We sought the strain along [111] under uniaxial stress at which the density of KTaO3 (cubic perovskite) reaches 6.852 g/cm³, within 0.007 g/cm³. The density was calculated with PBE in VASP 6.6.1. Only -4.5, -3, -1.5 and 0 % are available as settings for the runs.

The first run, at 0 %, gives 6.808 g/cm³. The current result is too low. Because stretching a crystal usually lowers its density, the search moved to −3 %, which gave 6.900 g/cm³.

The linear estimate is −1.4 %. The nearest setting we can use is −1.5 %. It gives 6.854 g/cm³. The search stops here, since the result matches 6.852 g/cm³ within the tolerance.